Mean nearest-neighbour distance of Cs2NaBiI6 (Fm-3m) as a function of biaxial strain in the (111) plane

The aim was to find the biaxial strain in the (111) plane that brings the mean nearest-neighbour distance of Cs2NaBiI6 (Fm-3m) to 3.307 Å, within 0.001 Å. I calculated it with PET-MAD-S 1.6 in UPET. Calculations are possible at -1.5, -0.75, 0, +0.75 and +1.5 % only, and at no other setting.

My first run was at −0.75 %, and the result is 3.318 Å.
The current value is too high. From physics, stretching a crystal usually moves its atoms apart. The next setting is therefore −1.5 %, and there the value is 3.307 Å.
With this result the search is finished, after two runs in total.